Among 11 point defects in crystals that contain antimony, which one has a defect formation energy of 0.96 eV to within 0.09 eV? I find out by calculating candidates one by one with PBE+D3(BJ), in VASP.

Earlier calculations give the following values of maximum shift of a host atom for the candidates.

\begin{tabular}{lrrr}
\hline
candidate & crystal structure & defect & max. shift of a host atom (Å) \\
\hline
BiSbTe2S & R3m & Te interstitial, cell of 36 atoms & 3.05 \\
Bi2Sb2Te5Se & R3m & Bi vacancy (site 1 of 2), cell of 29 atoms & 0.21 \\
Sb2Te2Se & R-3m & Te vacancy, cell of 34 atoms & 0.20 \\
BiSb3Te3Se3 & R3m & Sb-on-Se antisite (next to 3 Bi and 3 Sb), cell of 30 atoms & 0.12 \\
Sb2Te3 & Pnma & Sb interstitial, cell of 41 atoms & 0.60 \\
SnBi2Sb2Te7 & P-3m1 & Sn-on-Bi antisite, cell of 36 atoms & 0.05 \\
BiSb3Te4S2 & R3m & Sb vacancy (site 2 of 3), cell of 29 atoms & 0.23 \\
Sb2TeSeS & R3m & Sb-on-S antisite, cell of 35 atoms & 0.12 \\
Sb2TeSe2 & R3m & Sb interstitial, cell of 36 atoms & 0.82 \\
Sb4Te3Se3 & P1 & Te-on-Se antisite (site 2 of 3), cell of 30 atoms & 0.08 \\
Sb4Te5S & P1 & Sb interstitial, cell of 31 atoms & 2.67 \\
\hline
\end{tabular}

In earlier results for point defects in crystals that contain antimony, crystals with a larger maximum shift of a host atom mostly had a higher defect formation energy. I rely on this when picking the next candidate.

The Te-on-Se antisite in Sb4Te3Se3 comes first and gives 0.18 eV. To bring the value up I take the Sb interstitial in Sb2TeSe2, whose maximum shift of a host atom of 0.82 Å is larger. It yields 2.56 eV. A linear estimate from the last two results places the target near a maximum shift of a host atom of 0.32 Å. The closest remaining candidate is the Sb vacancy in BiSb3Te4S2 (0.23 Å). It gives 1.95 eV. Too high. I therefore pick the Sb-on-S antisite in Sb2TeSeS, whose maximum shift of a host atom is smaller at 0.12 Å, and obtain 0.90 eV. The search is complete after four runs, since this is the crystal sought.